# Which crystal to pick among crystals that contain scandium for a target maximum zone-centre phonon frequency without LO shift

Using PET-OMAD-S in UPET 0.3.1, the maximum zone-centre phonon frequency without LO shift was calculated for one candidate at a time, to find which of 12 crystals that contain scandium reaches 413.11 cm⁻¹, within 20.00 cm⁻¹.

The volume per atom of each candidate is known from earlier calculations and listed below.

```
candidate            volume per atom (Å³)
Y6ScGaN8 (C2/m)                    13.311
ScAg (P4/nmm)                      19.565
ScVSiGe (Pmc2_1)                   15.507
BaScIr6Si4 (P6/mmm)                16.324
YSc2N3 (Immm)                      12.214
Sc3GaIn3N7 (R3m)                   11.513
ScPS2 (C2/c)                       19.007
Sc3GaIn2N6 (C2/m)                  11.400
Sc3TlB (Pm-3m)                     19.816
ScRh3B (Pm-3m)                     13.463
MgScAg2 (Heusler)                  18.405
ScGa3In2N6 (P3m1)                  13.216
```

Among crystals that contain scandium, a larger volume per atom has mostly gone with a lower maximum zone-centre phonon frequency without LO shift in earlier results, and the search uses this. First in line is ScGa3In2N6. Its maximum zone-centre phonon frequency without LO shift is 681.90 cm⁻¹. The result lies above the target. We therefore moved to a larger volume per atom and tried ScPS2 (19.007 Å³), which gives 381.96 cm⁻¹. A straight line through the last two results puts the target at a volume per atom of about 18.406 Å³. Of the crystals left, MgScAg2 comes nearest (18.405 Å³), and it gives 240.32 cm⁻¹. The result for MgScAg2 moved away from the target, against the rule of thumb, so the volume per atom is not all that matters. The search continues. Since the value is too low, the next candidate should have a smaller volume per atom. That is ScVSiGe, at 15.507 Å³, and it yields 425.33 cm⁻¹. This crystal is the one we were looking for, so the search stops here.